Setting the surface energy of GaAlSb2 (I-42d) through the choice of thickness of a film with (110) faces

We look for the thickness of a film with (110) faces that brings the surface energy of GaAlSb2 (I-42d) to 0.620 J/m², to within 0.002 J/m², with r2SCAN calculations run in the unnamed code. Calculations are limited to the settings 4.3, 8.7, 13 and 17.4 Å.

A first calculation at 4.3 Å yields 0.499 J/m². Since the first run, at an extreme setting, came out too low, the search can only move in one direction. 8.7 Å is next and yields 0.603 J/m².

The change helped but was not enough. At 13 Å, further along, the result is 0.614 J/m². Right direction, too small a step. The next run is further on, at 17.4 Å, and gives 0.620 J/m². The result is close enough to 0.620 J/m², and the search ends here.